### Minimum direct gap of SnS2 (CdI2 type) as a function of number of layers

Goal: find the number of layers at which SnS2 (CdI2 type) has a minimum direct gap of 1.646 eV, within 0.005 eV. We use PBEsol+D3(BJ) calculations in GPAW. Structure relaxation was done with PBE+D3(BJ) prior to the calculations listed here. The data set covers 1, 2, 3 and 4 layers and no other settings.

The first run, at 1 layer, gives 1.766 eV.

The first run used a setting at one end of the range. Its result was too high. Only settings on one side are left. The next run uses 3 layers and gives 1.648 eV. The target is met within the tolerance. The search ends after two runs.